Finding the biaxial strain in the (0001) plane that gives GaInS2 (P-6m2) the right minimum direct gap

The question is which biaxial strain in the (0001) plane gives GaInS2 (P-6m2) a minimum direct gap of 0.79 eV, within a tolerance of 0.02 eV. Each step is a calculation with PBE+D3(BJ), carried out in VASP. Because runs can only be performed at 0, +0.75, +1.5 and +2.25 %, the question comes down to choosing among these settings.

The first run, at 0 %, gives 1.05 eV.

The search began at the edge of the range, where the result turned out too high. That narrowed the options to settings on one side only, and the following run, with +0.75 %, gives 0.92 eV.

Fitting a straight line to the last two points puts the target near +1.50 %. At +1.5 %, the nearest setting available, the result is 0.78 eV.

With that, the target of 0.79 eV is met within the tolerance, and three runs turned out to be enough.